### Minimum direct gap of Zn2GeSnO6 (R3) as a function of biaxial strain in the (0001) plane

At which biaxial strain in the (0001) plane does the minimum direct gap of Zn2GeSnO6 (R3) come to 1.80 eV, within 0.01 eV? The question is addressed by calculations with PBEsol, carried out in SIESTA 5.4.2. The crystal structures were relaxed beforehand with r2SCAN. Runs can be carried out at 0, +0.75, +1.5 and +2.25 %, and at no other settings.

The first run, at 0 %, gives 1.99 eV.

Because the opening run at the extreme end of the range already produced a value above the target, the search could move in one direction only. At +1.5 % the result was 1.80 eV.

Since the target of 1.80 eV is met within the tolerance, the search stops here.